**Finding the biaxial strain in the (001) plane that gives Al7Ni (I4/mmm) a chosen maximum zone-centre phonon frequency without LO shift**

Using PBEsol in the unnamed code, we search for the biaxial strain in the (001) plane at which the maximum zone-centre phonon frequency without LO shift of Al7Ni (I4/mmm) comes to 362.84 cm⁻¹, allowing a deviation of 1.00 cm⁻¹. The setting must come from the list 0, +1.2, +2.4 and +3.6 %, as these are the only values at which a run is possible.

At 0 %, the starting point, the calculation yields 365.27 cm⁻¹.

An extreme setting starts the search, and its result exceeds the target. This leaves candidates on one side only. Among them, +1.2 % comes next and gives 358.59 cm⁻¹. Between the neighbouring settings 0 % and +1.2 % the result passes the target of 362.84 cm⁻¹, but neither of them lands within the tolerance. The nearest result belongs to 0 % and equals 365.27 cm⁻¹. A straight line through both results meets the target at roughly +0.4 %.